For AlIn5As6 (Cm), the strain along [100] under uniaxial stress is sought at which the mean nearest-neighbour distance comes to 2.560 Å (within 0.002 Å). Calculations with r2SCAN in the unnamed plane-wave code were used for this. It should be kept in mind that calculations are possible at -3, -1.5, 0, +1.5 and +3 % and at no other settings.

The first run, at 0 %, gives 2.578 Å. The value so far is too high. Since stretching a crystal usually moves its atoms apart, the next run uses -3 %, which gives 2.561 Å. That lies within the tolerance, and no further runs were needed.